### Adjusting the strain along [0001] under uniaxial stress to bring AlIn3AsP3 (P3m1) to a target band gap

Aim: find the strain along [0001] under uniaxial stress at which AlIn3AsP3 (P3m1) has a band gap of 1.249 eV (tolerance 0.010 eV). Method: GLLB-SC, run in GPAW. Structures were relaxed beforehand with r2SCAN. Only -0.75, 0, +0.75 and +1.5 % can be run, and nothing else is available.

Run 1, at 0 %, gives 1.344 eV. The value is too high, but a single run gives no direction. Tried +1.5 % next and got 1.150 eV. The last two runs, joined by a straight line, meet the target at roughly +0.73 %. Using +0.75 %, the nearest available, gives 1.251 eV. Inside the tolerance, so search finished. Total: three runs.